For Rb3BrCl2 (P-6m2), the question is which strain along [0001] under uniaxial stress gives a minimum direct gap of 4.328 eV, with a tolerance of 0.010 eV. The runs use PBE in GPAW. Calculations are available only at -2.4, -1.2, 0, +1.2 and +2.4 %.

A first run at 0 % yields 4.230 eV. As the value falls short of the target and the direction is not yet known, the next run is at −2.4 %. It gives 4.327 eV. That is close enough to the target of 4.328 eV, and the search stops here.